Effective electron mass of Ge3SnTeSe3 (Pm) as a function of shear strain between [010] and [100]

Calculations with r2SCAN+rVV10 in VASP 6.6.1 were used to find the shear strain between [010] and [100] giving Ge3SnTeSe3 (Pm) an effective electron mass of 0.493 mₑ, within 0.010 mₑ. No runs were possible between or beyond the listed settings, which were 0, +1.12, +2.25 and +3.38 %.

The first run, at +3.38 %, gave 0.239 mₑ. After the first run at an extreme setting gave a value that was too low, the search was limited to settings on one side. The result for +1.12 % was 0.440 mₑ. A straight line through the last two runs reached the target at about +0.5 %. The nearest setting available, 0 %, gave 0.494 mₑ. This was close enough to 0.493 mₑ, and the search was closed after three runs.

Each run described above appears below, in the order in which it was made.

```
strain (%)  electron mass (mₑ)
3.38                     0.239
1.12                     0.440
0                        0.494
```